Aim: among 9 crystals of space group Cmcm, find one with a maximum zone-centre phonon frequency without LO shift of 148.5 cm⁻¹, within 20.0 cm⁻¹. Candidates are calculated one by one with PBEsol in the unnamed code.

From earlier calculations, the candidates have the following mean nearest-neighbour distances:

| candidate | mean nearest-neighbour distance (Å) |
|---|---|
| ScZnAu | 2.7313 |
| RbPbI3 | 3.2819 |
| MoSi2 | 2.5748 |
| Rb2PbO3 | 2.3156 |
| CaSi | 2.7394 |
| Th3Cd5 | 3.0157 |
| CaTeO4 | 1.9070 |
| Ni2W | 2.5132 |
| SrCoTeO | 2.2278 |

The choice is guided by earlier results for crystals of space group Cmcm: a larger mean nearest-neighbour distance has mostly come with a lower maximum zone-centre phonon frequency without LO shift.

First up is CaTeO4, at 814.6 cm⁻¹. This is too high. The next candidate should have a larger mean nearest-neighbour distance. Th3Cd5, at 3.0157 Å, gives 146.2 cm⁻¹. This crystal fits the target, so the search stops here.